The question addressed was at which biaxial strain in the (0001) plane the volume per atom of YOs2 (P6_3/mmc) attains 16.82 Å³, within 0.03 Å³. It was answered by PET-OMAD-S calculations performed with UPET. No runs can be carried out except at -4.5, -3, -1.5 and 0 %.

The first run, at -3 %, gave 17.08 Å³. A value that is too high has been obtained up to this point. Since stretching a crystal usually gives it more volume, the setting -4.5 % is selected next, and the result is 16.83 Å³. The target of 16.82 Å³ is thus met within the tolerance, and the search is ended after two runs.